We search 9 crystals of three elements for a maximum zone-centre phonon frequency without LO shift of 307.8 cm⁻¹, within 20.0 cm⁻¹. Candidates are calculated one by one with PBE in Quantum ESPRESSO 7.5.

As a guide, here is the known mean atomic mass of every candidate.

```
candidate                  mean atomic mass (u)
ZrSi5C6 (P3m1)                               25
CsMgCl3 (P6_3/mmc)                           53
TiTaCo2 (P4/mmm)                             87
TiSi3C4 (P3m1)                               23
Ca3SnSe (Pm-3m)                              64
HfGeO3 (cubic perovskite)                    60
KAsF6 (R-3)                                  29
BaCaO2 (P4/mmm)                              52
CdPbF4 (R-3m)                                66
```

Earlier results for crystals of three elements link the two properties: a higher mean atomic mass usually means a lower maximum zone-centre phonon frequency without LO shift. We use this to choose.

1. The first calculation, for TiTaCo2, gives a maximum zone-centre phonon frequency without LO shift of 272.7 cm⁻¹.
2. The result falls short of the target, so a lower mean atomic mass is needed. CdPbF4 has 66 u and gives 311.7 cm⁻¹.

This is the crystal we looked for.